For CuBSe2 (I-42d), the pressure is sought at which the lattice parameter a equals 5.20 Å within a tolerance of 0.01 Å. The calculations are done with PBEsol in VASP. The settings for which runs can be made are limited to 0, 3, 6 and 12 GPa. Values between or beyond these cannot be calculated.

The initial calculation at 12 GPa yields 5.10 Å. The result so far is too low, and since pressure usually shortens the lattice parameters, the setting 3 GPa is the appropriate next step. It gives 5.20 Å. This result is acceptable within the tolerance, which ends the search.